At which biaxial strain in the (10-10) plane does the band gap of AlGaO3 (R32) come to 3.998 eV, within 0.010 eV? This was determined from PBE calculations in the unnamed plane-wave code. The available settings are limited to -3.6, -2.4, -1.2 and 0 %.

Starting at 0 %, the result is 3.772 eV. The first run was made at an extreme of the available settings, and its result was too low. Only settings on one side therefore remain, so -2.4 % was tried next. This gave 3.992 eV. That lies within the tolerance, and no further runs were needed.